# Finding the strain along [1-100] under uniaxial stress at which Si2GeN4 (R3m) reaches a target band gap

At what strain along [1-100] under uniaxial stress is the band gap of Si2GeN4 (R3m) 2.87 eV, to within 0.02 eV? We find out with GFN1-xTB calculations in tblite 0.8.0. Runs are possible only at -2.4, -1.2, 0, +1.2 and +2.4 %.

At 0 %, the first result is 2.73 eV.

The result falls short of the target. With one run the direction is unknown, so the next run uses −2.4 %, which gives 2.88 eV.

The value falls within the tolerance. No further run is needed.

The runs, interpolated, place exactly 2.87 eV at roughly −2.24 %.